## Screening crystals with the zinc-blende structure by density

Which of 9 crystals with the zinc-blende structure has a density of 2.7 g/cm³, within 0.1 g/cm³? The density is calculated with PBE in VASP 6.6.1, one candidate at a time.

The table below lists the mean atomic mass of every candidate, known beforehand.

| candidate | mean atomic mass (u) |
|---|---|
| WTe | 155.7 |
| MnSb | 88.3 |
| BeAs | 42.0 |
| ScS | 38.5 |
| BeSe | 44.0 |
| AgO | 61.9 |
| CdCu | 88.0 |
| CaSe | 59.5 |
| MgSe | 51.6 |

The choice of candidate rests on a trend from earlier results for crystals with the zinc-blende structure. Those with a higher mean atomic mass mostly show a higher density.

Starting with BeSe, the density comes out as 4.2 g/cm³. The value exceeds the target. A crystal with a lower mean atomic mass is next, ScS with 38.5 u, and it gives 2.7 g/cm³. This crystal is the one sought, and the search ends.